The question is at which biaxial strain in its plane the maximum zone-centre phonon frequency without LO shift of ZnCdCl4 (single layer) reaches 252.6 cm⁻¹, within 1.0 cm⁻¹. I answered it with LDA calculations in CP2K 2026.2. Only the following settings are available for the runs: 0, +1.2, +2.4 and +3.6 %.

Starting at 0 %, the run gives 265.9 cm⁻¹.

Too high on the first try, and that try was already at one end of the range. So the remaining candidates all lie on one side, and the next run uses +2.4 %, giving 252.6 cm⁻¹. That is within the tolerance, so the search stops here.